We look for the crystal among 11 crystals of space group Cc whose band gap is 3.12 eV, within 0.20 eV, and calculate the band gap of one candidate at a time with revTPSS in VASP. All calculations start from structures that PBEsol had already relaxed.

The table below lists the mean atomic mass of each candidate, which is already known.

| candidate | mean atomic mass (u) |
|---|---|
| AlGa2P3 | 43.23 |
| TiAl2WSn2 | 87.18 |
| Al2S3 | 30.03 |
| LaScBe2O5 | 31.32 |
| AlIn2Sb3 | 103.65 |
| TiAlWSn3 | 102.47 |
| In2S3 | 65.16 |
| LaYBe2O5 | 36.20 |
| Cu2SnS3 | 57.00 |
| Ga2S3 | 47.13 |
| AlIn2P3 | 58.26 |

For crystals of space group Cc, earlier results link a higher mean atomic mass to a smaller band gap in most cases, and the search relies on this link.

1. A calculation for In2S3, the first candidate, yields 1.80 eV.
2. That is too low, so the next candidate has a lower mean atomic mass: AlGa2P3, at 43.23 u. It gives 1.56 eV.
3. The result for AlGa2P3 runs against the rule of thumb and moves away from the target. Since the mean atomic mass is not the whole story, the search carries on. To raise the result, the next candidate is Al2S3, whose mean atomic mass of 30.03 u is lower. It gives 3.05 eV.

This meets the target of 3.12 eV, so this crystal is the one sought.